**Picking a crystal with a given effective electron mass from crystals of space group R-3m**

We are looking for a crystal among 8 crystals of space group R-3m with an effective electron mass of 0.43 mₑ, give or take 0.03 mₑ. Each candidate is calculated in turn with PBEsol in VASP 6.6.1.

We start from the band gap of the candidates, which earlier calculations have already provided.

<table>
<tr><th>candidate</th><th>band gap (eV)</th></tr>
<tr><td>RbN3</td><td>4.12</td></tr>
<tr><td>Y4Ti3SnO14</td><td>3.02</td></tr>
<tr><td>Mg3ZnGe2O8</td><td>2.34</td></tr>
<tr><td>Y2Ga3N5</td><td>1.23</td></tr>
<tr><td>HfZnN2</td><td>1.54</td></tr>
<tr><td>K4LiF5</td><td>6.12</td></tr>
<tr><td>BaSnTe2</td><td>1.20</td></tr>
<tr><td>AlIn3Cd2O8</td><td>1.15</td></tr>
</table>

For crystals of space group R-3m, earlier results suggest that the band gap and the effective electron mass tend to rise together: a larger band gap mostly means a larger effective electron mass. That guides which candidate to try. We start with RbN3, which gives 0.97 mₑ. The result is above the target, so we move to a smaller band gap and try HfZnN2, at 1.54 eV. It gives 0.56 mₑ. Too high, so the next candidate should have a smaller band gap. We take AlIn3Cd2O8 (1.15 eV) and get 0.19 mₑ. Drawing a straight line through the last two points, the target should be near a band gap of 1.40 eV. We take Y2Ga3N5 (1.23 eV), the nearest one left, and get 0.34 mₑ. The search ends here. From the numbers so far and the rule guiding the search, the crystal we want needs a band gap somewhere between 1.23 eV and 1.54 eV. None of the candidates still untested falls in that range, so we are stopping. The best we saw was Y2Ga3N5, with 0.34 mₑ.